# Search over strain along [100] under uniaxial stress for a wanted volume per atom of Nb2CN (Imma)

The strain along [100] under uniaxial stress at which the volume per atom of Nb2CN (Imma) reaches 11.32 Å³, within 0.01 Å³, was determined by calculations with PET-OMat-S in UPET 0.3.1. Calculations are restricted to the settings -1, -0.5, 0, +0.5 and +1 %, and no others can be run.

A first run was made at 0 % and gave 11.29 Å³.

The run so far gave a value that is too low, and stretching a crystal usually gives it more volume. This points towards +0.5 %, which was run next and gave 11.32 Å³. At +0.5 %, the value of 11.32 Å³ meets the target. The search took two runs.